The task is to find which of 13 films that contain platinum has a maximum atomic spin moment of 3.022 μB, within 0.050 μB. The maximum atomic spin moment is calculated one candidate at a time with PBEsol in FLEUR.

From earlier calculations, the density of states near the Fermi level of each candidate is already known:

```
candidate        crystal structure                     film  DOS within 0.2 eV of the Fermi level (states/eV per atom)
CoPt3(111)                       –  11 Å, Co at the surface                                                        1.5
Fe3Pt(111)              Cu3Au type                    4.2 Å                                                        1.3
Fe6NiPt(111)                     –   8 Å, Ni at the surface                                                        1.3
GdPt3(111)                       –   9 Å, Gd at the surface                                                        0.9
Ni3Pt(111)              Cu3Au type                    6.2 Å                                                        1.8
Co2NiPt(001)                     –   9 Å, Ni at the surface                                                        1.3
Zn2Co3Pt15(111)                  –  11 Å, Zn at the surface                                                        1.3
Ti2Co3Pt15(111)                  –  11 Å, Ti at the surface                                                        1.4
Co2PtIr(001)                     –   9 Å, Ir at the surface                                                        1.4
FeNi2Pt(110)                  Pmmm                    6.3 Å                                                        1.0
Fe2PdPt(100)                I4/mmm                    5.7 Å                                                        0.9
Co2PdPt(001)                     –   9 Å, Pd at the surface                                                        1.3
FeNi3Pt(100)                     –   7 Å, Pt at the surface                                                        1.4
```

For films that contain platinum, earlier results suggest a trend: the density of states near the Fermi level and the maximum atomic spin moment tend to move in opposite directions, so those with a higher density of states near the Fermi level mostly have a smaller maximum atomic spin moment. This guides which one to pick.

For the first run I took Co2PtIr(001), and the result is 1.819 μB.

The value is too low. Going to a lower density of states near the Fermi level leads to Fe3Pt(111) at 1.3 states/eV per atom, which gives 2.821 μB.

This is less than the target, which points toward a lower density of states near the Fermi level. GdPt3(111), with 0.9 states/eV per atom, gives 6.943 μB.

That is too high, so the next candidate should have a higher density of states near the Fermi level: FeNi2Pt(110), with a density of states near the Fermi level of 1.0 states/eV per atom. It gives 3.000 μB.

This crystal is the answer, since its result is within the tolerance of the target.